# Finding a set density among crystals that contain tantalum

Target: a density of 10.4 g/cm³, within 0.2 g/cm³. Candidates: 10 crystals that contain tantalum. Each is calculated in turn with PET-OMat-S in UPET.

Candidates and their known mean atomic mass:

| candidate | structure | mean atomic mass (u) |
|---|---|---|
| TaAlO4 | Pnc2 | 45.32 |
| HfTa3Si4 | Pm | 104.21 |
| LaTa2AgO7 | I-4m2 | 65.52 |
| Ta8Si7C | Fm-3m | 103.51 |
| TiTaAl3Co | Amm2 | 61.45 |
| TaNbCo12Mo2 | P-6m2 | 73.31 |
| Ba2TaBiO6 | R-3 | 76.06 |
| LaMg2TaN4 | I-4m2 | 53.06 |
| TiTaW2Si4 | Pmm2 | 88.60 |
| Ta2Nb2WMoC3N3 | Cm | 75.46 |

Trend for crystals that contain tantalum: higher mean atomic mass, mostly higher density. Used to guide the search. Run 1 is LaTa2AgO7. Its density comes out as 7.2 g/cm³. Too low. Next is a crystal with a higher mean atomic mass, Ta8Si7C at 103.51 u. Result: 10.4 g/cm³. This crystal meets the target. Done.